Here I try to find, out of 13 crystals that contain tantalum, one whose density of states near the Fermi level is 0.477 states/eV per atom within 0.020 states/eV per atom. Each candidate is calculated separately with rSCAN in GPAW. The geometries used here had been relaxed with r2SCAN in advance. Each candidate's mean atomic mass is known beforehand and appears below.

| candidate | mean atomic mass (u) |
|---|---|
| Ta2S5 (I4/mmm) | 75 |
| TiTaNbAl5 (P4/mmm) | 57 |
| ZrTiTaAl5 (P4/mmm) | 57 |
| HfTaC2 (P4/mmm) | 96 |
| ZrTaZnPt (P4mm) | 133 |
| HfTaSi2 (P4/mmm) | 104 |
| HfTaGe2 (P4/mmm) | 126 |
| Ti2TaSi6 (C222) | 49 |
| HfTa2NbMo4 (P4/mmm) | 127 |
| TaMo5 (P4/mmm) | 110 |
| TaW (Fd-3m) | 182 |
| Ta3WSi2Ge2 (Pm) | 116 |
| TaNbWMoN4 (Pmm2) | 76 |

For crystals that contain tantalum, a higher mean atomic mass has mostly gone with a higher density of states near the Fermi level in earlier results, and this guided my choice.

I start with Ti2TaSi6, whose density of states near the Fermi level comes out at 0.280 states/eV per atom. The result is too low. I move to a higher mean atomic mass and try TaNbWMoN4 (76 u), which gives 0.385 states/eV per atom. That is too low, so I take a crystal with a higher mean atomic mass next: HfTaC2, with 96 u. It gives 0.251 states/eV per atom. Contrary to the rule of thumb, HfTaC2 took the value further from the target. The mean atomic mass clearly does not decide everything, and I go on. Since the value is below the target, I choose ZrTaZnPt, whose mean atomic mass is higher at 133 u. Its result is 0.853 states/eV per atom. Drawing a straight line through the last two results, I expect the target at a mean atomic mass of about 110 u. TaMo5, with 110 u, is nearest and gives 0.535 states/eV per atom. The last two results, joined by a straight line, suggest a mean atomic mass of about 106 u. I take HfTaSi2 (104 u) as the nearest candidate left and get 0.478 states/eV per atom. With this result, the search is complete. This is the crystal I was after.